The search covers 10 crystals that contain oxygen. For each candidate, PySCF 2.15.1 calculates the effective electron mass with PBE. The target is 0.8 mₑ, with a tolerance of 0.1 mₑ. PBEsol was used for an earlier relaxation of the crystal structures.

Earlier calculations give the band gap for every candidate. They are listed below.

```
candidate          band gap (eV)
TiSiO4 (Cmmm)                1.0
YInH6O6 (P-6)                3.1
Ca2TiSnO6 (Pmm2)             2.7
SnO2 (P3_121)                1.8
ZrGeO4 (P4/nbm)              3.5
LaYAl2O6 (R32)               4.7
LuAl2BiO6 (Fm-3m)            2.2
Na3LiO2 (Pn-3m)              2.3
LuYO3 (P3m1)                 4.3
ZnCdSn2O6 (R3)               1.2
```

Among crystals that contain oxygen, a larger band gap mostly goes with a larger effective electron mass. The search uses this to choose the next candidate.

1. The first candidate is Na3LiO2. Its effective electron mass comes out as 0.4 mₑ.
2. The value falls short of the target. A crystal with a larger band gap is chosen next: YInH6O6, at 3.1 eV. It gives 0.4 mₑ.
3. Since the value is too low, the next crystal needs a larger band gap. LuYO3 has a band gap of 4.3 eV. Its calculated value is 0.8 mₑ.

This crystal meets the tolerance. The search among candidates is complete.